## Looking for a crystal with a chosen density among crystals of space group I4/mcm that contain platinum

I tried to identify which of 8 crystals of space group I4/mcm that contain platinum has a density matching 5.451 g/cm³ within 0.400 g/cm³. For this I ran PBEsol calculations in VASP, one candidate at a time. The candidates and their known mean atomic mass are given in the following table.

| candidate | mean atomic mass (u) |
|---|---|
| In2Pt | 141.57 |
| Al5Pt | 55.00 |
| GaPt3 | 163.74 |
| CuPt2 | 151.24 |
| Y5Pt2Bi | 130.46 |
| PtPb2 | 203.16 |
| AlPt3 | 153.06 |
| Pt3Ge | 164.47 |

Earlier results for crystals of space group I4/mcm that contain platinum show that those with a higher mean atomic mass mostly have a higher density. I used this to guide my choice.

For AlPt3, the first candidate, I got a density of 17.473 g/cm³.

To bring the result down, I went to Al5Pt, which has a lower mean atomic mass (55.00 u). Its result was 5.462 g/cm³.

This crystal is the one I was looking for, so the search ended there.